Task: among 11 crystals of space group P3m1, find one with a volume per atom of 18.190 Å³ ± 0.600 Å³. Candidates are calculated one by one with PBEsol in VASP 6.6.1. The candidates are listed with their known mean atomic masses:

```
candidate     mean atomic mass (u)
Ga4In2Sb3As3                    92
Al3In3As4N2                     63
Y2Sc3AlN6                       35
YGa2InN4                        50
Ta4SnPbC4                      110
ScGa4InN6                       44
In3Cu                          102
Zn5HgTe4Se2                    100
In3PN2                          67
LuZnCuAs2                       91
Al2InAsP4                       46
```

In earlier results for crystals of space group P3m1, the volume per atom is mostly larger where the mean atomic mass is higher. This was taken as a guide for the search among crystals of space group P3m1.

Starting with Y2Sc3AlN6, a volume per atom of 11.729 Å³ is obtained.

Below target, hence a candidate with a higher mean atomic mass: In3PN2 (mean atomic mass 67 u) gives 18.368 Å³.

With this result the search ends, since this crystal is the one being looked for.